The target is a lattice parameter a of 3.123 Å ± 0.001 Å for TiCu (P4/nmm). The share of Ti replaced by W is varied, and each setting is evaluated with PET-MAD-S 1.6 in UPET 0.3.1. Only the settings 0, 25, 50, 75 and 100 % can be used for the runs.

The search was started at 100 %, where a value of 3.196 Å was obtained. The first run was made at the extreme end of the available settings, and its result was too high. Only settings on one side therefore remain, and 75 % was taken next. It gave 3.171 Å. A linear estimate from the last two results places the target near 27 %. The closest available setting is 25 %, which gave 3.121 Å. As the results at 25 % and 75 % fall on either side of the target, 50 % was calculated next and gave 3.123 Å. With this result inside the tolerance, the search was concluded after four runs.